Tuning the minimum direct gap of SiO2 (P4_12_12) through the thickness of a film with (001) faces

The question was which thickness of a film with (001) faces brings the minimum direct gap of SiO2 (P4_12_12) to 4.106 eV, give or take 0.006 eV. I answered it with PBE runs in GPAW. The calculations can only be done at 7.1, 8.9, 10.7 and 12.4 Å, so those are the values to pick from.

I started at 7.1 Å. That gave 3.950 eV. The first run used a setting at one end of the range, and its value was too low. So only settings on one side are left. Next I tried 10.7 Å. It gives 4.091 eV. Right direction, not far enough. I moved on to 12.4 Å, and got 4.107 eV. This lies within the tolerance of the target. The search took three runs.